**Finding the biaxial strain in the (001) plane that gives TiAl3 (I4/mmm) a target density**

The study seeks the biaxial strain in the (001) plane at which TiAl3 (I4/mmm) has a density of 3.396 g/cm³, within 0.006 g/cm³. We run PBEsol in the unnamed code to find it. Runs are available at -0.75, 0, +0.75 and +1.5 % and at no other setting.

The first run, at 0 %, gives 3.436 g/cm³.

With the value too high, the study turns to the side that the physics favours, because stretching a crystal usually lowers its density. It runs +0.75 % and obtains 3.395 g/cm³.

That meets the target of 3.396 g/cm³ within the tolerance, and the search stops after two runs.

Between the runs, the value would reach exactly 3.396 g/cm³ at about +0.732 %.